### Tuning the lattice parameter c of NaIn2AgS4 (C2/m) by pressure

For NaIn2AgS4 (C2/m), the pressure is sought at which the lattice parameter c equals 6.46 Å to within 0.01 Å. The runs use PET-MAD-S 1.6+D3(BJ) in UPET 0.3.1. Calculations can be done at 0, 1, 2 and 3 GPa and at no other setting.

At 0 GPa, the first run gives 6.52 Å. It is known that pressure usually shortens the lattice parameters. With the current value too high, the search continues at 1 GPa, which yields 6.49 Å. The last two runs, joined by a straight line, point to about 2.0 GPa. At 2 GPa, the nearest setting available, the result is 6.46 Å. With this value the target of 6.46 Å is met, and no further run is needed.

The table below lists every run described above, in the order in which it was made.

| pressure (GPa) | c (Å) |
|---|---|
| 0 | 6.52 |
| 1 | 6.49 |
| 2 | 6.46 |